The aim is to find the pressure at which the density of Na2S (antifluorite) comes to 2.01 g/cm³, within 0.02 g/cm³. Calculations with PBEsol in VASP are used for this. The runs are restricted to the settings 0, 2, 4 and 8 GPa. Intermediate values cannot be computed.

Starting at 0 GPa, the result is 1.89 g/cm³.

It is known that pressure raises the density. With the current value too low, this points to 2 GPa as the next setting, which gives 2.01 g/cm³. This value meets the tolerance, and no further runs are needed.